Out of 13 crystals that contain indium, which one has a band gap of 1.708 eV (within 0.090 eV)? To find out, we calculated the band gap for the candidates one after the other, using r2SCAN in VASP 6.6.1. All crystal structures come from an earlier relaxation with LDA. The known mean atomic mass values of the candidates are these:

```json
[
  {"candidate": "InAlN2", "structure": "I-42d", "mean atomic mass (u)": 42.45},
  {"candidate": "In2TeS", "structure": "Ama2", "mean atomic mass (u)": 97.32},
  {"candidate": "ScInN2", "structure": "R-3m", "mean atomic mass (u)": 46.95},
  {"candidate": "Na3InSe2", "structure": "Pmmm", "mean atomic mass (u)": 56.96},
  {"candidate": "AlGa2In3N6", "structure": "P31m", "mean atomic mass (u)": 49.58},
  {"candidate": "In4As3P", "structure": "I-42m", "mean atomic mass (u)": 89.38},
  {"candidate": "Sc2AlIn3N6", "structure": "C2/m", "mean atomic mass (u)": 45.45},
  {"candidate": "InNiCu", "structure": "P3m1", "mean atomic mass (u)": 79.02},
  {"candidate": "Ga3In2AuAs6", "structure": "P3m1", "mean atomic mass (u)": 90.44},
  {"candidate": "YScIn2N4", "structure": "P2/m", "mean atomic mass (u)": 52.44},
  {"candidate": "Ga2InP3", "structure": "Imm2", "mean atomic mass (u)": 57.86},
  {"candidate": "Al2In8Sb3AsP6", "structure": "Pm", "mean atomic mass (u)": 79.93},
  {"candidate": "In4As3P", "structure": "Pc", "mean atomic mass (u)": 89.38}
]
```

Among crystals that contain indium, earlier results show that a smaller band gap is mostly found where the mean atomic mass is higher. This guided our choice. We started with In2TeS, which gives 0.000 eV. Since this is too low, the next candidate should have a lower mean atomic mass. We chose Ga2InP3 (57.86 u) and got 1.744 eV. This matches 1.708 eV within the tolerance, so the search is over.